For K2Zn6O7 (P4_2/mnm), we seek the biaxial strain in the (001) plane that brings the band gap to 0.872 eV, allowing a deviation of 0.005 eV. The values come from SIESTA calculations with PBEsol. Relaxation of the crystal structures had been carried out with r2SCAN before the present calculations. Calculations are available at -2.4, -1.6, -0.8 and 0 % and at no other settings.

The search opens with a run at 0 %, which gives 0.807 eV. Since the first run sat at a limit of the range and undershot, the remaining candidates all lie on one side. Of these, −1.6 % comes next, with a result of 0.870 eV. With this result inside the tolerance, the search stops here, having taken two runs.